### The band gap of Ge (diamond) as a function of volume per atom: locating the target

The question for Ge (diamond) is at which volume per atom its band gap reaches 0.38 eV, within 0.02 eV. We are answering it with revPBE+D3(BJ) calculations in VASP. The available settings are 21.281, 21.734, 22.186, 22.639 and 23.092 Å³, and nothing in between can be run.

First up is the run at 22.639 Å³, which gives 0.12 eV. Too low so far. To see which way the value moves, we ran a second point at 21.734 Å³ and got 0.37 eV. That does it. At 21.734 Å³ the result is 0.37 eV, which meets the target of 0.38 eV, after two runs in total.